### A target band gap among crystals that contain sulfur

The target is a band gap of 2.96 eV with a tolerance of 0.10 eV, among 10 crystals that contain sulfur. Calculations use revPBE+D3(BJ) in Quantum ESPRESSO 7.5, one candidate at a time.

Known volumes per atom from earlier calculations, one per candidate:

```
candidate  structure  volume per atom (Å³)
Ca4S3O         Pm-3m                20.358
ZnS           P6_3mc                19.112
Ca2SO         P4/mmm                18.397
BeHgS2           R3m                18.752
Cd2SeS          P3m1                26.617
Ca4SO3         Pm-3m                16.157
InS        rock salt                21.756
CdPbSeS          R3m                23.878
Mg2SeS          P3m1                23.577
Hg2SeS          P3m1                27.413
```

The choice follows a trend from earlier results for crystals that contain sulfur: where the volume per atom is larger, the band gap is mostly smaller.

The first calculation, for Hg2SeS, gives a band gap of 0.00 eV. The result lies below the target. A crystal with a smaller volume per atom comes next, Ca2SO (18.397 Å³), and gives 2.32 eV. To raise the value, the next choice has a smaller volume per atom: Ca4SO3, with 16.157 Å³, giving 2.92 eV. This crystal is the match, and the search concludes.